Calculations with PBEsol in VASP determine at which share of Se replaced by S the lattice parameter b of In2TeSe (single layer) reaches 21.013 Å within 0.020 Å. Runs exist for 0, 33.3, 66.7 and 100 % and for no other setting.

Starting at 33.3 %, the result is 21.331 Å. This is too high, and one run does not show which way to go, so a second run is made at 0 %. It gives 21.469 Å. The result moved away from the target, so the next run is at 66.7 % in the opposite direction. It gives 21.148 Å. A linear estimate from the last two runs puts the target at about 95 %. The nearest setting available is 100 %, which gives 21.012 Å. The target of 21.013 Å is thus met within tolerance, after four runs.